## Finding the biaxial strain in the (001) plane at which MoO3 (P2_1/c) attains a chosen density

Using PBEsol in the unnamed plane-wave code, I searched for the biaxial strain in the (001) plane at which the calculated density of MoO3 (P2_1/c) equals 4.35 g/cm³ to within 0.01 g/cm³. Calculations can be carried out only at the following settings: -1, -0.5, 0, +0.5 and +1 %.

The first run, at 0 %, gave 4.38 g/cm³. The value obtained so far was too high. Since stretching a crystal usually lowers its density, I chose +1 % as the next setting, which gave 4.30 g/cm³. The last two runs, joined by a straight line, point to about +0.38 %. At +0.5 %, the closest available setting, I obtained 4.35 g/cm³. This is close enough to 4.35 g/cm³ to fall within the tolerance, so no further runs were needed.